**Picking a crystal from crystals that contain lanthanum by its maximum zone-centre phonon frequency without LO shift**

Calculations with MACE-MPA-0 in MACE, one candidate at a time, are used to find which of 16 crystals that contain lanthanum has a maximum zone-centre phonon frequency without LO shift of 1290 cm⁻¹, allowing 20 cm⁻¹.

Previous calculations supply the starting point here, namely the bulk modulus of each candidate:

```
candidate    structure  bulk modulus (GPa)
LaTiSi          I4_1md                72.3
LaSeO             Cmce                86.9
LaRu2SbO6           R3               135.0
NaLaSn2O6       P4/mmm               153.3
LaB5C             P4mm               213.4
La2AlNiO6         C2/m               146.6
LaScRu2O6           R3               145.3
Ba2LaTi3O8      P4/mmm               140.1
Ca2LaRuO6          R-3               117.6
LaCrSi          P4/nmm                54.6
LaBiTeO2          I4mm                75.0
LaAl2Ga5O12         R3               183.8
La2MgHfO6           R3               104.0
Sr2LaTaAs4        C2/m                59.0
La2GaCu         P4/mmm                48.2
Sr2LaTaN4         C2/m               116.4
```

Among crystals that contain lanthanum, the bulk modulus and the maximum zone-centre phonon frequency without LO shift tend to rise together in earlier results, so a higher bulk modulus points to a higher maximum zone-centre phonon frequency without LO shift. This helps decide where to look.

The calculation begins with Ca2LaRuO6 and returns 663 cm⁻¹.

That is too low, so the next candidate should have a higher bulk modulus: LaB5C, with 213.4 GPa. It gives 1289 cm⁻¹.

This result is close enough to the target of 1290 cm⁻¹, which makes this crystal the one sought.